This section determines which biaxial strain in the (001) plane brings the volume per atom of HfN (rock salt) to 11.7 Å³ within 0.1 Å³, using LDA in VASP 6.6.1. Calculations are available only at -3, -1.5, 0, +1.5 and +3 %.

A first calculation at 0 % yields 11.1 Å³. It is known that stretching a crystal usually gives it more volume. Given a result that is too low, the search continued with +3 %, which gave 11.7 Å³. The result is close enough to 11.7 Å³ to lie within the tolerance, so the search stops here.